For MgO (rock salt), the strain along [001] under uniaxial stress giving a volume per atom of 9.564 Å³, within 0.010 Å³, is located through optPBE-vdW calculations in VASP 6.6.1. Only the following settings are available for runs: -2, -1, 0, +1 and +2 %.

Starting at +1 % gives 9.611 Å³. The current value is too high, and stretching a crystal usually gives it more volume. The search therefore moves to -1 %. The result there is 9.511 Å³.

A straight-line estimate gives about +0.1 %. The nearest setting, 0 %, yields 9.560 Å³. The result lies within the tolerance, and no further runs are needed.